## Target mean nearest-neighbour distance for Ta3AlC2 (P6_3/mmc): search over biaxial strain in the (0001) plane

The question for Ta3AlC2 (P6_3/mmc) is which biaxial strain in the (0001) plane gives a mean nearest-neighbour distance of 2.303 Å within 0.001 Å. Runs with PBEsol in VASP settle it. Calculations can be done at -1, 0, +1 and +2 % only, which sets the resolution of the answer.

The search begins at 0 %, which gives 2.291 Å. The current result is too low, and stretching a crystal usually moves its atoms apart. The search accordingly continues with +1 % and obtains 2.298 Å. A linear estimate from the last two runs puts the target near +1.7 %. We run at +2 %, the closest available setting, and obtain 2.303 Å. That meets the target of 2.303 Å within the tolerance. The search ends after three runs.

Every run described above appears in the following table, in order of execution.

```
strain (%)	mean nearest-neighbour distance (Å)
0	2.291
1	2.298
2	2.303
```